# Finding a crystal with a given formation energy among crystals that contain potassium

Here we search for a formation energy of -2.546 eV/atom, within 0.090 eV/atom, among 14 crystals that contain potassium. Candidates are calculated one at a time with PBE in Quantum ESPRESSO 7.5. The table below lists the volume per atom for each candidate, taken from earlier calculations.

| candidate | volume per atom (Å³) |
|---|---|
| K4MnPtF12 (R-3m) | 16.7 |
| KVSO2 (P4mm) | 17.2 |
| RbKH2 (P4/mmm) | 25.5 |
| KNaBi2O6 (R3) | 16.6 |
| KAgO (half-Heusler) | 19.2 |
| KSrHfBiO6 (F-43m) | 14.6 |
| K2NbSbO6 (Fm-3m) | 13.0 |
| KBiO2 (R-3m) | 17.9 |
| KLaBr2Cl2 (R3m) | 33.9 |
| KPb2PCl2 (P-6m2) | 29.9 |
| RbKLa2Se4 (C2/m) | 33.8 |
| KLaTi2O6 (P4/mmm) | 12.2 |
| K3Au3Sb2 (R-3m) | 31.4 |
| K4AgAuBi2 (C2/m) | 36.7 |

For crystals that contain potassium, a larger volume per atom mostly goes with a higher formation energy, according to earlier results. This helps us decide which candidate to try.

The first candidate is K4AgAuBi2, and its formation energy comes out as -0.389 eV/atom. The value is too high, so we choose KNaBi2O6, which has a smaller volume per atom of 16.6 Å³. The calculation gives -1.148 eV/atom. Too high. Next is KLaTi2O6, whose volume per atom is smaller, at 12.2 Å³. Its result is -3.034 eV/atom. The last two results, joined by a straight line, point to a volume per atom of about 13.3 Å³. Among those left, K2NbSbO6 is closest at 13.0 Å³. It gives -1.990 eV/atom. This is where the search stops without a match. Going by the results so far and the rule we used to pick candidates, the crystal we want should have a volume per atom between 12.2 Å³ and 13.0 Å³. None of the untried candidates falls in that window. The closest we got was KLaTi2O6, with -3.034 eV/atom.